For NaAuC2N2 (R-3), we look for the pressure at which the density comes to 5.4 g/cm³ within 0.1 g/cm³. All runs use PBEsol and are done in VASP. Runs can be done at 0, 2.5, 5 and 7.5 GPa, but not at any setting in between or beyond.

A first calculation at 2.5 GPa yields 4.9 g/cm³. So far the value is too low. Since pressure raises the density, the next setting to try is 5 GPa, which gives 5.2 g/cm³. From a straight line through the two latest results, the target should be reached at about 6.7 GPa. Running at 7.5 GPa, the nearest option, gives 5.4 g/cm³. This result is close enough, so no further runs are needed.